### Selecting from crystals of space group I-43m by volume per atom

We search 8 crystals of space group I-43m for one with a volume per atom of 17.34 Å³ to within 0.50 Å³, running PBE calculations in VASP one candidate at a time.

Below, each candidate is listed with its mean atomic mass, which we already know.

```
candidate	mean atomic mass (u)
Zr4Si3	64.16
WSe4	99.94
AlB3P4	22.91
CaO	28.04
BeH2	3.68
Al4Co	33.37
ScAl3As4	53.20
C4S	16.02
```

Earlier results for crystals of space group I-43m show that those with a higher mean atomic mass mostly have a larger volume per atom. We use this to guide the choice. The search begins with BeH2, which gives 10.20 Å³. The value falls short, so we look for a higher mean atomic mass. Al4Co has 33.37 u and gives 17.22 Å³. This crystal is the one we were looking for, and the search stops here.